We seek the strain along [0001] under uniaxial stress at which Be2CdHgS4 (P3m1) has a minimum direct gap of 0.907 eV, within 0.020 eV. The answer comes from PBE+rVV10L calculations in VASP 6.6.1. Only the settings -1.5, -0.75, 0, +0.75 and +1.5 % are available for runs.

The search begins at 0 %, with a result of 0.814 eV.

The value is too low. A single run gives no direction, so we try −0.75 %. The result is 0.894 eV. This matches the target within the tolerance, so the search ends after two runs.